At which pressure does the Fermi velocity of ZrMoCN (R3m) equal 5.012 ×10⁵ m/s, within 0.020 ×10⁵ m/s? r2SCAN calculations in VASP 6.6.1 are used to answer this. Runs are available at 0, 3, 6 and 12 GPa and at no intermediate or further settings.

Starting at 3 GPa, the calculated value is 5.102 ×10⁵ m/s. The result is too high. A second run at 12 GPa is needed to see the direction of the change and gives 5.334 ×10⁵ m/s. The straight line through the two most recent results crosses the target at about -0.5 GPa. At 0 GPa, the nearest setting available, the result is 5.019 ×10⁵ m/s. Since this is close enough to 5.012 ×10⁵ m/s, the search is complete.